We screen 11 crystals that contain manganese for a mean nearest-neighbour distance of 1.603 Å, within 0.030 Å, calculating one candidate after another with PET-OMat-S+D3(BJ) in UPET.

The table lists the known mean atomic mass of every candidate.

| candidate | structure | mean atomic mass (u) |
|---|---|---|
| CsRbMnH6 | F-43m | 31.0 |
| Ca2Mn3O8 | C2/m | 28.7 |
| RbKMn2F6 | Fm-3m | 34.8 |
| CsKMnH6 | F-43m | 25.9 |
| Mn2Cd4Te3Se3 | Pm | 98.3 |
| BaSrMnWO6 | R-3m | 56.0 |
| Rb2MnF6 | Fm-3m | 37.8 |
| MnCdTe2 | Cm | 105.6 |
| MnBi2Te2Se2 | R3m | 126.6 |
| MnCdTeSe | R3m | 93.5 |
| MnSO4 | Cmcm | 25.2 |

Among crystals that contain manganese, a higher mean atomic mass has mostly gone with a larger mean nearest-neighbour distance in earlier results. The search uses this as a guide.

1. The first candidate is CsRbMnH6, with a mean nearest-neighbour distance of 1.981 Å.
2. This is too high, so a crystal with a lower mean atomic mass is next: MnSO4, at 25.2 u. It gives 1.593 Å.

With the target of 1.603 Å met within tolerance, this crystal ends the search. In total, two runs were made.